The task is to find the biaxial strain in the (100) plane that brings the in-plane stress of Zr6HfCN6 (Cm) to −8.120 GPa, within 0.700 GPa. Each run is a PET-MAD-S 1.6 calculation in UPET 0.3.1. Runs are available only at -1.5, -0.75, +0.75 and +1.5 %.

First run: at −0.75 %, the result is −3.793 GPa. So far the value is too high. We know that more stretching needs more tensile stress. The search therefore moves to −1.5 %. The result is −7.848 GPa. That result is close enough to the target of −8.120 GPa. The search stops here.